## How the biaxial strain in the (111) plane sets the minimum direct gap of GaAl3As4 (P-43m)

At which biaxial strain in the (111) plane does the minimum direct gap of GaAl3As4 (P-43m) reach 1.13 eV, within 0.01 eV? We answer this with PBE+D3(BJ) calculations in Quantum ESPRESSO. Runs are only possible at the following settings: -2.25, -1.5, -0.75 and 0 %.

A first calculation at 0 % yields 1.29 eV. With the first run already at an end of the range and its value too high, there was just one direction left to go. Moving that way to -0.75 % gave 1.28 eV. That moved toward the target without reaching it, so the next run goes further, to -1.5 %, and gives 1.22 eV. A straight line through the last two runs reaches the target at about -2.62 %. The nearest available setting is -2.25 %, which gives 1.13 eV. That is within the tolerance, so the search stops here.